**Finding a wanted density among crystals that contain phosphorus**

Here we go through 12 crystals that contain phosphorus, calculating the density of one at a time with PBEsol in VASP 6.6.1, until one reaches 3.5 g/cm³ within 0.2 g/cm³. We already know the mean atomic mass of all candidates. It is listed here.

```
candidate    structure  mean atomic mass (u)
MgSnP2           I-42d                 51.24
OsAsP             P2/m                 98.71
Zn3Ag3AsP2         P-6                 72.96
Au3PTe4          I-42m                141.54
Al2In4As5P          Cm                 76.57
Al5GaP4N2           Cm                 29.71
Al6InAs2P5        Imm2                 41.53
Al3In3As2P4         Cm                 58.26
SiP2O7          P6_3/m                 20.20
Ba6SbPN2        P4/mmm                100.47
MgAg6P4          P-6m2                 72.31
Al6Sb5P             Pm                 66.81
```

In earlier results for crystals that contain phosphorus, a higher mean atomic mass usually came with a higher density. The search makes use of this.

The first candidate is MgAg6P4, and its density comes out as 7.1 g/cm³. We need a lower value, so we choose SiP2O7 with its lower mean atomic mass of 20.20 u. It gives 2.9 g/cm³. A straight line through the last two results puts the target at a mean atomic mass of about 27.64 u. Of the crystals left, Al5GaP4N2 comes nearest, at 29.71 u, and gives 3.0 g/cm³. This is too low, so we go to a crystal with a higher mean atomic mass: Al6InAs2P5, whose mean atomic mass is 41.53 u. It gives 3.2 g/cm³. From the last two results, a linear estimate suggests a mean atomic mass of about 59.26 u. We take Al3In3As2P4, the nearest remaining crystal at 58.26 u, and get 4.1 g/cm³. A straight line through the last two points reaches the target at a mean atomic mass near 47.11 u. The best match left is MgSnP2, with a mean atomic mass of 51.24 u, which gives 3.4 g/cm³. This crystal meets the target of 3.5 g/cm³, so the search stops after six runs.